Candidate search for a given volume per atom among crystals that contain nickel

Search among 14 crystals that contain nickel for a volume per atom of 13.99 Å³, within 0.30 Å³. Method: SevenNet-0 in SevenNet, one candidate per run.

For each candidate the mean atomic mass is known in advance:

```
candidate           mean atomic mass (u)
HfCoNiSi2 (F222)                      70
CoNi2Rh3 (R32)                        81
Ni3Sn4 (C2/m)                         93
NiCu3 (Cu3Au type)                    62
AlNi6Ru (P4/mmm)                      60
Sc3NiBC3 (Cm)                         30
Mn3Ni2PtSb3 (P3m1)                    94
In2Ni3Bi2 (C2/m)                     118
NiPdGe2 (P2_1/c)                      78
CoNiPt2Si4 (Pm)                       78
Fe5Co2NiPd2 (Amm2)                    67
NiAg2Pt (P3m1)                       117
FeNi2Ge (P4/mmm)                      61
NiCu2Ag (F-43m)                       73
```

The choice relies on earlier results for crystals that contain nickel: where the mean atomic mass is higher, the volume per atom is mostly larger.

1. Candidate 1, CoNi2Rh3: volume per atom 12.75 Å³.
2. Below target. Mn3Ni2PtSb3, whose mean atomic mass is higher at 94 u, gives 18.33 Å³.
3. Too high. Next is Ni3Sn4, with the lower mean atomic mass of 93 u, giving 18.30 Å³.

The search ended without a match. The results so far and the search rule place the wanted mean atomic mass between 81 u and 93 u. No untried candidate falls in that range. The closest result was for CoNi2Rh3, at 12.75 Å³.